The question was which of 10 crystals of space group Pm would reach a band gap of 1.501 eV, to within 0.090 eV. To answer it, the band gap was calculated for one candidate after another with LDA, using SIESTA. All crystals had first been relaxed with PBEsol, and these structures were then used for the calculations. For all candidates, the mean atomic mass was already available, as shown in the table.

| candidate | mean atomic mass (u) |
|---|---|
| Mn2Fe2CoNiPt2 | 91.17 |
| Ge5SnN8 | 42.42 |
| GaIn3As3P | 83.74 |
| ScRh6Te2C2 | 85.60 |
| Si2Ge3SnAs8 | 70.87 |
| ZrSi2Ge3N8 | 34.10 |
| MgHgSe2 | 95.71 |
| Ni2PdRuSi2Ge2 | 65.79 |
| TiSi2Ge3N8 | 31.00 |
| HfSi2Ge3N8 | 40.33 |

Earlier results showed a trend for crystals of space group Pm: those with a higher mean atomic mass mostly had a smaller band gap. This guided which candidate was tried.

I started with MgHgSe2, which gave 0.481 eV. This was too low, so a crystal with a lower mean atomic mass was chosen next: Si2Ge3SnAs8, whose mean atomic mass was 70.87 u. It gave 0.000 eV. The result for Si2Ge3SnAs8 moved away from the target, against the rule of thumb, which showed that the mean atomic mass was not all that mattered. The search continued. Because the result was too low, the search turned to a lower mean atomic mass. ZrSi2Ge3N8, with a mean atomic mass of 34.10 u, gave 2.222 eV. A linear estimate based on the last two results gave a mean atomic mass of about 46.03 u. The closest remaining candidate, Ge5SnN8 at 42.42 u, gave 1.556 eV. This matched the target of 1.501 eV, and the search was stopped.